The question here is which of 16 crystals of three elements has a maximum atomic spin moment of 4.7 μB, within 0.2 μB, where the maximum atomic spin moment is calculated with PBEsol in CP2K one candidate at a time.

From previous calculations we already know the volume per atom of each candidate. These values are listed here.

| candidate | structure | volume per atom (Å³) |
|---|---|---|
| RbNiCl3 | P6_3/mmc | 24.0 |
| MnCdTe2 | P3m1 | 33.1 |
| CoAu3Sn4 | P2/m | 21.5 |
| BaCrSb2 | I4/mmm | 30.0 |
| VCr2Te4 | C2/m | 23.8 |
| Cr2HF | P-4m2 | 10.3 |
| Mn2CoPt | P4/mmm | 13.0 |
| TiClF3 | cubic perovskite | 12.4 |
| HfVS4 | Pc | 18.2 |
| MnInBr3 | R3m | 29.3 |
| FeNiB2 | Amm2 | 7.8 |
| HfVSe4 | Cmmm | 23.2 |
| NaCrS2 | P-3m1 | 17.7 |
| Co2AgPd | P-6m2 | 13.4 |
| NbCo2Ni | P4/mmm | 11.7 |
| FeSe3C | R-3c | 16.6 |

To pick candidates, we rely on what earlier results for crystals of three elements show: those with a larger volume per atom mostly also have a larger maximum atomic spin moment.

A first calculation for CoAu3Sn4 gives a maximum atomic spin moment of 0.0 μB. Because the result is too low, we choose MnCdTe2 next, whose volume per atom of 33.1 Å³ is larger. Its value is 4.8 μB. With this result the search is complete, as this crystal is the one we set out to find.